This section searches for the biaxial strain in the (010) plane that brings the Fermi velocity of FeCoNiPt (Pmmm) to 3.595 ×10⁵ m/s, within 0.010 ×10⁵ m/s. All runs use PBEsol in GPAW. Our runs are limited to the settings -1.6, -0.8, 0, +0.8 and +1.6 %.

We begin with a run at 0 %, which gives 3.672 ×10⁵ m/s. Because the result is too high and one run gives no direction, we add a run at +0.8 %, which yields 3.630 ×10⁵ m/s. The last two runs suggest, by a straight line, that the target lies at about +1.47 %. We therefore run at +1.6 %, the closest available choice, and get 3.596 ×10⁵ m/s. The result falls within the tolerance, so no further run is needed.